At which biaxial strain in the (001) plane does the volume per atom of Ti3CN2 (P2_1/m) reach 9.681 Å³, within 0.020 Å³? Calculations with PET-OMat-S in UPET 0.3.1 answer this. Only a discrete set of settings can be examined here, namely -3, -2, -1 and 0 %.

The first run, at -3 %, gives 9.408 Å³. It helps here to recall that stretching a crystal usually gives it more volume. The value obtained so far is too low, so the next run uses -1 %, on the side this indicates, and yields 9.675 Å³. This lies within the tolerance of the target, so the search ends after two runs.